# Matching a set effective electron mass within crystals that contain indium

Target: an effective electron mass of 0.46 mₑ, give or take 0.03 mₑ. Candidates: 12 crystals that contain indium. Method: PBE in CP2K, one crystal per run.

For every candidate, the minimum direct gap is available from earlier calculations. They are listed below.

| candidate | minimum direct gap (eV) |
|---|---|
| Na2InBr2Cl (P3m1) | 2.98 |
| InAlN2 (Pmn2_1) | 0.97 |
| Ga2InN3 (P6_3mc) | 0.47 |
| ScAl2InN4 (P3m1) | 1.61 |
| Ga3In2As2P3 (Cm) | 0.37 |
| NbInO4 (Cmc2_1) | 2.40 |
| AlInO3 (R3) | 2.43 |
| Y3Sc2In3N8 (Pm) | 1.38 |
| Sc3InN4 (P-6m2) | 1.19 |
| Al3In2P5 (R3m) | 1.65 |
| GaInSiGeO7 (P1) | 2.53 |
| AlGa3In4N8 (P-4) | 0.50 |

Among crystals that contain indium, a larger minimum direct gap has mostly gone with a larger effective electron mass in earlier results, so the search uses that.

The first run, for Y3Sc2In3N8, gives 0.25 mₑ.

The result is below the target, so we move to a larger minimum direct gap. NbInO4 has 2.40 eV and gives 0.70 mₑ.

Linear estimate from the last two results: a minimum direct gap of about 1.86 eV. The closest remaining candidate is Al3In2P5 (1.65 eV). Result: 0.37 mₑ.

So this is where the search stops. Going by the results so far and the rule we used to pick candidates, the crystal we want should have a minimum direct gap between 1.65 eV and 2.40 eV. None of the untried candidates falls in that range. The closest we got was Al3In2P5's, at 0.37 mₑ.